The question for ZnSiO3 (Imm2) is at which share of O replaced by N its maximum gap near the Fermi level reaches 1.515 eV, within 0.010 eV. We are answering it with PBEsol calculations in CP2K 2026.2. All geometries come from an earlier relaxation with r2SCAN. We can carry out the calculations at 0, 5.56, 8.33 and 16.67 %, and at no other settings.

We started at 0 % and got 2.469 eV. A value that is too high from the very end of the range narrows things down to one side. Our next run therefore used 5.56 %, and it returned 1.551 eV. The value moved toward the target but fell short, so the next run is further along, at 16.67 %, giving 1.481 eV. The linear estimate from the two most recent runs is about 11.3 %, so we went to the nearest available setting, 8.33 %. That gives 1.510 eV. We are now within the tolerance of the target, so no further runs are needed. In total the search took four runs.